## Matching a required mean nearest-neighbour distance within crystals that contain oxygen

Among 11 crystals that contain oxygen, I looked for one with a mean nearest-neighbour distance of 2.26 Å to within 0.01 Å, running SevenNet-l3i5 in SevenNet 0.13.0 on one candidate after the other.

Every candidate has a known mean atomic mass, shown in the following table.

| candidate | structure | mean atomic mass (u) |
|---|---|---|
| MoO2 | rutile | 42.65 |
| MoTeO6 | P4mm | 39.94 |
| In2CdSnO6 | P-6m2 | 55.68 |
| Hf3SnO8 | P-4m2 | 65.18 |
| Ba2SnO4 | I4/mmm | 65.34 |
| Hf2CO | R-3m | 96.25 |
| HfTi2TaO8 | Pmmm | 48.60 |
| AlInO3 | R32 | 37.96 |
| Ca2ZrTiO6 | Fm-3m | 31.52 |
| ZrTi2PbO6 | R32 | 49.02 |
| Ba3ZrTi2O9 | P-3m1 | 49.53 |

Earlier results for crystals that contain oxygen show that those with a higher mean atomic mass mostly have a larger mean nearest-neighbour distance. That guides the choice of the next candidate.

For AlInO3, the first candidate, the result is 1.99 Å. Too low. The next candidate is Ba2SnO4, whose mean atomic mass is higher at 65.34 u, and it gives 2.26 Å. That is within the tolerance, so this crystal is the one being looked for.